The question here is which biaxial strain in the (0001) plane gives VSn2S6 (P-3m1) a maximum atomic spin moment of 1.458 μB, within 0.010 μB, and we settled it with LDA calculations in CP2K. Before the calculations, the structures were relaxed with a different method, PBE+D3(BJ). Calculations are available only at -2, -1, 0, +1 and +2 %, so the answer is limited to these settings.

Starting at 0 %, we obtain 1.393 μB. Since the value is too low and one run cannot tell which way to go, we checked -2 % as well and found 1.291 μB. From a straight line through the two latest points, the target should lie at about +1.3 %. The closest setting, +1 %, gives 1.452 μB. This lies within the tolerance around the target of 1.458 μB, so the search ends after three runs.